## Target maximum zone-centre phonon frequency without LO shift within crystals of space group P4mm: candidate search

The search covers 16 crystals of space group P4mm, with a target maximum zone-centre phonon frequency without LO shift of 1040.2 cm⁻¹ and a tolerance of 30.0 cm⁻¹. Calculations are made with PBE in the unnamed plane-wave code, one candidate at a time.

Known values of the mean atomic mass for all candidates are as follows.

```json
[
  {"candidate": "HfTi2Pb3O9", "mean atomic mass (u)": 69},
  {"candidate": "Ti2HgN2", "mean atomic mass (u)": 65},
  {"candidate": "CoSbO3", "mean atomic mass (u)": 46},
  {"candidate": "Ti2HgC2", "mean atomic mass (u)": 64},
  {"candidate": "WMoSe6", "mean atomic mass (u)": 94},
  {"candidate": "Zr2Ge2TeO", "mean atomic mass (u)": 79},
  {"candidate": "HfTi2Ge3O9", "mean atomic mass (u)": 42},
  {"candidate": "CrMoO6", "mean atomic mass (u)": 30},
  {"candidate": "Sc3Al2InN6", "mean atomic mass (u)": 32},
  {"candidate": "Hf2Si2PI", "mean atomic mass (u)": 95},
  {"candidate": "Ti2CuAg", "mean atomic mass (u)": 67},
  {"candidate": "Nb2CrWN2", "mean atomic mass (u)": 75},
  {"candidate": "WMoO6", "mean atomic mass (u)": 47},
  {"candidate": "HfTi2Sn3O9", "mean atomic mass (u)": 52},
  {"candidate": "Co2CuAg", "mean atomic mass (u)": 72},
  {"candidate": "BaSrTi2O6", "mean atomic mass (u)": 42}
]
```

Among crystals of space group P4mm, a higher mean atomic mass has mostly been found together with a lower maximum zone-centre phonon frequency without LO shift in earlier calculations, and the search is guided accordingly.

1. The search starts with Hf2Si2PI, for which 318.6 cm⁻¹ is obtained.
2. Since the value is too low, HfTi2Ge3O9 is calculated next for its lower mean atomic mass of 42 u. The result is 921.8 cm⁻¹.
3. From a straight line through the two latest results, a mean atomic mass of about 32 u is expected. Of the remaining crystals, Sc3Al2InN6 (32 u) is nearest, giving 786.2 cm⁻¹.
4. The result for Sc3Al2InN6 moved away from the target, against the rule of thumb, so the mean atomic mass is not all that counts. The search is continued. Since the value is too low, CrMoO6 is calculated next for its lower mean atomic mass of 30 u. The result is 1027.3 cm⁻¹.

This crystal is therefore the one that was sought, and the search ends.